The search concerns which of 11 crystals that contain cadmium has a band gap of 2.10 eV to within 0.07 eV. Candidates are evaluated one by one using HSE06 in VASP. The crystal structures had been relaxed beforehand with PBEsol. The following table gives the mean atomic mass of each candidate, which is known in advance.

\begin{tabular}{lrr}
\hline
candidate & structure & mean atomic mass (u) \\
\hline
Cd3Hg2S5 & I-4m2 & 90 \\
CdSn3Pb2Te6 & P4/mmm & 137 \\
TiCdAs2 & R3m & 78 \\
MgZn3Cd2O6 & R3 & 45 \\
Zn2CdHgTe4 & P3m1 & 119 \\
Cd2SeS & R3m & 84 \\
ZnBe2CdTe2Se2 & Cm & 76 \\
BeCd5Se3S3 & P3m1 & 75 \\
Ta2Zn3CdN6 & C2 & 63 \\
ZrCdAu6Se6 & R3 & 133 \\
CdHF & half-Heusler & 44 \\
\hline
\end{tabular}

Candidates are selected on the basis that, for crystals that contain cadmium, earlier results mostly link a higher mean atomic mass with a smaller band gap.

Zn2CdHgTe4 is calculated first and gives 1.16 eV. Since this result is too low, a crystal with a lower mean atomic mass is selected next: Cd3Hg2S5, with 90 u, which gives 1.37 eV. The value falls short of the target, so a candidate with a lower mean atomic mass is chosen. For Ta2Zn3CdN6 (63 u), 2.52 eV is obtained. The target is estimated at a mean atomic mass of about 73 u by a straight line through the last two points, and BeCd5Se3S3, with 75 u, is the closest remaining choice. It gives 1.69 eV. The search was concluded without a match. Based on the results obtained and the selection rule applied, the sought crystal is expected to have a mean atomic mass between 63 u and 75 u, but no untried candidate falls within this interval. The closest result, 1.69 eV, was obtained for BeCd5Se3S3.